The question is which of 14 crystals of three elements has a band gap of 1.65 eV, within 0.10 eV. The band gap is calculated with mBJ in VASP, one candidate at a time. Before these calculations, the structures were relaxed with LDA.

The mean atomic mass of each candidate is already known and is listed below.

```
candidate         mean atomic mass (u)
Al5GaN6 (P31m)                      24
Pb4Se3S (Imm2)                     137
Si2GeN4 (P1)                        26
MgTiO3 (I4/mcm)                     24
Na2SO4 (Fddd)                       20
LiNbO3 (R-3c)                       30
AlAgO2 (R-3m)                       42
LiAlSe2 (R-3m)                      48
ScInN2 (C2/m)                       47
MgCdS2 (P3m1)                       50
Hf2GeN4 (P2_1/m)                    69
LiGaO2 (Pna2_1)                     27
SiGe3O8 (Immm)                      31
AlInO3 (R3c)                        38
```

The choice is guided by earlier results for crystals of three elements, in which the band gap is mostly smaller where the mean atomic mass is higher. First, Al5GaN6 is calculated, giving 5.10 eV. Since the result lies above the target, the next candidate should have a higher mean atomic mass. The choice is MgCdS2 (50 u), giving 3.52 eV. A straight line through the two latest results suggests a mean atomic mass near 81 u. The remaining crystal closest to it is Hf2GeN4 (69 u), with a result of 2.71 eV. Too high. Moving to a higher mean atomic mass, the next candidate is Pb4Se3S (137 u), which gives 1.66 eV. The result meets the target of 1.65 eV within the tolerance, so this is the crystal sought.